Which of 11 crystals of space group Cm has a density of 4.451 g/cm³, within 0.100 g/cm³? We calculate the density for one candidate at a time, using MACE-MPA-0 in MACE.

Below is the known mean atomic mass for each candidate.

```
candidate	mean atomic mass (u)
Si7Ge2C	35.39
Si8GeSn3	54.45
AlGa2BAs4	59.62
FeCo5	58.42
Ti3NbO8	30.37
Al2InSb2As	81.20
AlGa2InBi3As	122.89
TiNbVO6	31.97
ZnAl	46.18
AlInP2	50.94
ZnSiO3	28.29
```

Earlier results for crystals of space group Cm show a trend. Those with a higher mean atomic mass mostly have a higher density. I used this to choose the next candidate. The first candidate is FeCo5. Its density comes out as 8.741 g/cm³. That value is too high. We move to a lower mean atomic mass and take ZnSiO3, whose mean atomic mass is 28.29 u. The result is 4.490 g/cm³. This result is within the tolerance, so the search is over. This is the crystal we wanted.